The question is which share of La replaced by Ca brings the density of states near the Fermi level of La2Sn (P6_3/mmc) to 0.66 states/eV per atom, within 0.04 states/eV per atom. Calculations with PBE in the unnamed code answer it. The available settings are 25, 50, 75 and 100 %. No others can be run.

Starting at 50 % yields 0.76 states/eV per atom. The result lies above the target. With one point, the trend is unknown. The next run, at 100 %, gives 0.17 states/eV per atom. The runs at 50 % and 100 % bracket the target. So 75 %, in between, comes next. It gives 0.55 states/eV per atom. No setting meets the target. The neighbouring settings 50 % and 75 % bracket 0.66 states/eV per atom. Neither result is within the tolerance. The closer one is 50 %, at 0.76 states/eV per atom. A straight line between the two reaches 0.66 states/eV per atom at about 62 %.

For reference, each run from the steps above is listed here in sequence.

```
share replaced (%)  DOS within 0.4 eV of the Fermi level (states/eV per atom)
50                                                                       0.76
100                                                                      0.17
75                                                                       0.55
```